**Number of layers and the band gap of WMoSe3S (Pmn2_1)**

This section determines the number of layers at which the band gap of WMoSe3S (Pmn2_1) reaches 0.8 eV, within 0.1 eV. The question is answered by calculations with LDA in SIESTA. Structural relaxation preceded these calculations and was performed with PBE+D3(BJ). Only the settings 1, 2, 3 and 4 layers are accessible to calculation.

The search begins at 4 layers, where the result is 0.6 eV. A result below the target at the outermost setting leaves only one direction open for the search. The calculation proceeds to 2 layers, which gives 1.1 eV. The target lies between the results at 2 layers and 4 layers. The next run is therefore made at 3 layers, between these two settings, and gives 0.8 eV. This agrees with the target within the tolerance, so no further calculation is required.

The following table summarizes all runs in the order in which they were performed.

| layers | band gap (eV) |
|---|---|
| 4 | 0.6 |
| 2 | 1.1 |
| 3 | 0.8 |